## Adjusting the biaxial strain in the (001) plane to reach a wanted density in Al2GaIn2P5 (Cm)

Exercise: find the biaxial strain in the (001) plane for which the density of Al2GaIn2P5 (Cm) equals 3.82 g/cm³ to within 0.01 g/cm³. We use PBE, as implemented in VASP 6.6.1. The allowed settings are -3, -2, -1 and 0 %, and no others.

A first calculation at 0 % yields 3.68 g/cm³. We have a value that is too low. It is known that stretching a crystal usually lowers its density. That points the search toward -2 %. With -2 % we obtain 3.77 g/cm³. From the last two points, a straight line predicts the target at roughly -3.1 %. We choose -3 %, which is closest. The result is 3.82 g/cm³. This is within the tolerance. The search ends here.

The table that follows repeats each run described above. The runs are given in the order in which they were made.

| strain (%) | density (g/cm³) |
|---|---|
| 0 | 3.68 |
| -2 | 3.77 |
| -3 | 3.82 |